The exercise asked which of 12 films with (10-10) faces had a surface energy of 2.462 J/m², within 0.100 J/m². The surface energy was calculated with PBEsol in the unnamed code, one candidate at a time. Each candidate's mean nearest-neighbour distance had been calculated earlier. The values were as follows.

| candidate | crystal structure | film | mean nearest-neighbour distance (Å) |
|---|---|---|---|
| ZnGa2Ni(10-10) | P-3m1 | 6.7 Å | 2.35 |
| NiPd(10-10) | R-3m | 4.6 Å | 2.43 |
| Cs3RbI2Br2(10-10) | R-3m | 4.5 Å | 3.38 |
| ZrHf2C3(10-10) | P-3m1 | 5.7 Å | 2.13 |
| ZnHgS2(10-10) | P6_3mc | 3.4 Å | 2.29 |
| Ti2GaC(10-10) | P6_3/mmc | 10.5 Å | 2.23 |
| Mg2SnS3(10-10) | P-3m1 | 16.4 Å | 2.53 |
| ThInNi(10-10) | P-62m | 18.8 Å | 2.77 |
| AlAgO2(10-10) | R-3m | 5.8 Å | 1.89 |
| MoN(10-10) | P6_3/mmc | 12.3 Å | 2.12 |
| ZrTi2N3(10-10) | P-3m1 | 10.6 Å | 2.04 |
| K2HfSb2S6(10-10) | P-3 | 17.6 Å | 2.61 |

For films with (10-10) faces, earlier results indicated that a larger mean nearest-neighbour distance mostly went with a lower surface energy. We used this to choose among the candidates.

The search started with K2HfSb2S6(10-10). Its surface energy was 0.418 J/m². Since the value was below the target, the search moved to a smaller mean nearest-neighbour distance with AlAgO2(10-10), at 1.89 Å, which gave 2.409 J/m². With the value inside the tolerance around the target of 2.462 J/m², this crystal was the answer, found after two runs.